At what share of In replaced by Al does GaIn2As3 (Cc) arrive at a band gap of 1.306 eV, give or take 0.070 eV? The search below answers this with PBEsol calculations in GPAW. Because runs can only be performed at 0, 25, 50, 75 and 100 %, the question comes down to choosing among these settings.

A first calculation at 50 % yields 0.628 eV.
The result lies below the target. To find out which way to go, a second run is made at 75 %, and it gives 0.989 eV.
Fitting a straight line to the last two points puts the target near 97 %. At 100 %, the nearest setting available, the result is 1.345 eV.
This is within the tolerance of the target value, so no further runs are needed.

For reference, all of these runs are collected here in the sequence in which they were made.

| share replaced (%) | band gap (eV) |
|---|---|
| 50 | 0.628 |
| 75 | 0.989 |
| 100 | 1.345 |